Goal: find the biaxial strain in the (001) plane that gives ZrHfTiSiO8 (I-4m2) a volume per atom of 11.894 Å³, to within 0.020 Å³. Method: PBE in VASP. The available settings are -0.8, 0, +0.8 and +1.6 %. No other values can be run.

Starting at 0 % gives 11.775 Å³.

So far the value is too low. Physics helps here: stretching a crystal usually gives it more volume. The next run therefore uses +0.8 % and gives 11.902 Å³. The result lies within the tolerance, so the search is over.